For SnS2 (single layer), the biaxial strain in its plane is varied until the effective hole mass lies within 0.01 mₑ of 0.52 mₑ. The effective hole mass at each setting is calculated with TPSS in VASP. Runs are available only at 0, +1, +2 and +4 %.

The first run, at +1 %, gives 0.49 mₑ.
This is too low, and one run does not show which way to go, so a second run is made at +2 %. It gives 0.51 mₑ.
The search is complete after two runs, since this value is within the tolerance.